Search for the pressure that brings the mean nearest-neighbour distance of TiTa2NbN4 (P2/m) to 2.1521 Å, within 0.0007 Å. The values are calculated with PBEsol in VASP 6.6.1. Only the following settings are available: 0, 1.5, 3 and 6 GPa.

The search begins at 0 GPa, with a result of 2.1553 Å. Because pressure usually brings the atoms closer together and the current value is too high, the next setting to try is 3 GPa. This yields 2.1484 Å. The last two runs define a straight line. It hits the target near 1.4 GPa. The run at 1.5 GPa, the nearest setting, gives 2.1518 Å. That meets the tolerance, and the search stops after three runs.